The pressure at which WMoO6 (Imma) attains a prescribed lattice parameter a

At which pressure does WMoO6 (Imma) reach a lattice parameter a of 7.4749 Å, within 0.0020 Å? This is answered with r2SCAN calculations in VASP. Only the settings 0, 1.5, 3 and 4.5 GPa are available for calculation.

At 0 GPa, the first run yields 7.4867 Å.

The last result was too high. The relevant physical fact is that pressure usually shortens the lattice parameters. Accordingly, 1.5 GPa was chosen next. This run gave 7.4740 Å. The deviation from 7.4749 Å is within the tolerance. In total, the search took two runs.